Search for a given volume per atom among crystals that contain bromine

For 12 crystals that contain bromine, the volume per atom is calculated successively with PET-MAD-S 1.6 in UPET until one is found with a value of 30.75 Å³, within 1.00 Å³.

For all candidates, the mean atomic mass is available beforehand and appears in the table that follows.

| candidate | structure | mean atomic mass (u) |
|---|---|---|
| AlCuBrN | I2_12_12_1 | 46.1 |
| Cs2Rb2PBr | R-3m | 91.3 |
| Y3SiBrN4 | P-43m | 47.9 |
| CsPbBr3 | Amm2 | 116.0 |
| KSr2AsBr2 | P-6m2 | 74.8 |
| PbBr2 | P4_2/mnm | 122.3 |
| Ca4BrClF6 | Pm | 32.5 |
| RbBr2Cl | P4/mmm | 70.2 |
| K2GeBr6 | P4/mnc | 70.0 |
| Cd3Br4F2 | I4/mmm | 77.2 |
| Na4LiBr5 | I4/mmm | 49.8 |
| K3BrCl2 | P-6m2 | 44.7 |

Among crystals that contain bromine, previous calculations indicate that a higher mean atomic mass generally accompanies a larger volume per atom. The search is directed accordingly.

The first candidate is Na4LiBr5, and its volume per atom comes out at 25.30 Å³.

This result is too low, so a crystal with a higher mean atomic mass is taken next: RbBr2Cl, whose mean atomic mass is 70.2 u. It gives 43.21 Å³.

Since the value exceeds the target, the search turns to a crystal with a lower mean atomic mass, namely K2GeBr6 (70.0 u). The result is 30.92 Å³.

This crystal thus satisfies the condition of the search, which ends here.